Find the biaxial strain in the (010) plane at which Fe4Co3Ni (Pmm2) has a density of 8.94 g/cm³, within 0.02 g/cm³. The runs use PBEsol in VASP. Only the settings -1, 0, +1 and +2 % can be used for runs.

Run 1, at +1 %, gives 8.70 g/cm³.
Because stretching a crystal usually lowers its density, a result that is too low calls for 0 % next. It gives 8.81 g/cm³.
Drawing a straight line through the last two points puts the target near −1.2 %. We run the nearest setting, −1 %, and get 8.94 g/cm³.
This is within the tolerance, and the search stops here, after three runs.